At which biaxial strain in the (001) plane does the band gap of HfTi3O8 (P2/m) come to 2.013 eV, within 0.009 eV? This is found out here by a series of calculations with PBE, carried out in Quantum ESPRESSO. It should be kept in mind that runs are possible at -2.4, -1.2, 0, +1.2 and +2.4 % and at no other settings.

The search is started at 0 %, where 1.977 eV is obtained. So far the value is too low. One run is not enough to show which way to go, so the calculation is repeated at -1.2 %, giving 2.018 eV. The difference from the target, 2.013 eV, is now within the tolerance, so the search can be ended. When the results of the runs are interpolated, a setting of about -1.05 % is found for exactly 2.013 eV.